## The mean nearest-neighbour distance of Ba2Ca2Cu3HgO8 (P4/mmm) as a function of biaxial strain in the (001) plane

The question addressed is which biaxial strain in the (001) plane brings the mean nearest-neighbour distance of Ba2Ca2Cu3HgO8 (P4/mmm) to 2.1326 Å, within 0.0010 Å. Answers are obtained from PBE calculations carried out in VASP. Within this study, a crystal can be evaluated at -0.5, 0, +0.5 and +1 % only.

The initial setting is +1 %. This gives 2.1462 Å. The result up to this point is too high. Given that stretching a crystal usually moves its atoms apart, the setting 0 % is examined next. It gives 2.1332 Å. This value satisfies the tolerance, and the search therefore ends.